### Matching the maximum zone-centre phonon frequency without LO shift to a target across crystals that contain caesium

One of 11 crystals that contain caesium is wanted whose maximum zone-centre phonon frequency without LO shift is 75.74 cm⁻¹ within 10.00 cm⁻¹. The maximum zone-centre phonon frequency without LO shift comes from PET-OMat-S runs in UPET, one crystal per run.

Previous calculations provide the bulk modulus for each candidate, shown in the table.

```
candidate                  bulk modulus (GPa)
CsRbBr8 (Pc)                                4
CsLu2AsC (P4mm)                            29
CsV2P2 (I4/mmm)                            37
Cs2MoBr3Cl3 (R3m)                           9
CsRbAu2 (P4/mmm)                           11
Cs2TlNiF6 (Fm-3m)                          48
Cs2NiBrCl5 (I4mm)                          11
Cs2BaZrS4 (P-3m1)                          26
Cs2LuAuI6 (P4/mmm)                         11
CsPbI3 (cubic perovskite)                  15
CsSrAl7Ge (P4mm)                           43
```

Earlier results for crystals that contain caesium show that those with a higher bulk modulus mostly have a higher maximum zone-centre phonon frequency without LO shift. This guides the choice of candidates. The calculation for CsSrAl7Ge, the first candidate, yields 316.54 cm⁻¹. The result is above the target. We move to a lower bulk modulus and take CsRbAu2 (11 GPa), which gives 80.10 cm⁻¹. The crystal fits the target 75.74 cm⁻¹. The search is finished.